The strain along [110] under uniaxial stress giving VO2 (rutile) a transverse strain of 0.237 % (within 0.020 %) is sought. Each run uses r2SCAN in VASP. Runs are available only at -1.5, -0.75, +0.75 and +1.5 %.

Run 1, at +0.75 %: -0.113 %. Value so far is too low. Since a crystal that is stretched in one direction usually shrinks across it, the next setting is -0.75 %, which gives 0.107 %. From a linear fit to the last two runs, target near -1.64 %. Closest setting -1.5 % gives 0.230 %. This is within the tolerance around the target of 0.237 %, so the search ends here after three runs.